## Reaching a set mean nearest-neighbour distance in HfSn3O8 (P2/m) by varying the biaxial strain in the (001) plane

Goal: find the biaxial strain in the (001) plane at which HfSn3O8 (P2/m) has a mean nearest-neighbour distance of 2.065 Å (±0.001 Å). All runs used PET-MAD-S 1.6 in UPET 0.3.1. Runs are only available at -1.2, 0, +1.2 and +2.4 %.

The first run, at 0 %, gives 2.062 Å. The value is too low, and since stretching a crystal usually moves its atoms apart, the next run uses +2.4 %. It gives 2.068 Å.

A linear estimate from the last two runs points to about +1.2 %, so I ran the nearest setting, +1.2 %: 2.065 Å. That is within the tolerance, so the search stops here.